## Finding a target volume per atom among crystals of three elements

Which of 12 crystals of three elements has a volume per atom of 29.6 Å³, within 0.8 Å³? The volume per atom is calculated with r2SCAN+rVV10 in VASP, one candidate at a time.

Known values of mean atomic mass for the candidates are as follows.

```
candidate          mean atomic mass (u)
LiInO (P4/mmm)                       46
TiTa2Si2 (P4/mbm)                    93
CuBiO2 (Immm)                        76
TaRuP2 (Pmm2)                        86
HfSiSe (P4/nmm)                      95
ZrWSi2 (Pmmm)                        83
Na2PtH4 (I4/mmm)                     35
In2Bi3Sb (P-6m2)                    163
Ga2Ge2Se5 (P-3m1)                    76
AlBN2 (P-62m)                        16
Ti3NO2 (P-3m1)                       32
MgSnSe2 (P-6m2)                      75
```

Earlier results for crystals of three elements show that those with a higher mean atomic mass mostly have a larger volume per atom. This guides the choice.

With ZrWSi2 as the starting point, the result is 15.9 Å³. Below target, so the search moves to a higher mean atomic mass: In2Bi3Sb at 163 u gives 30.0 Å³. That matches the target of 29.6 Å³, so this is the crystal the search was looking for. Total: two runs.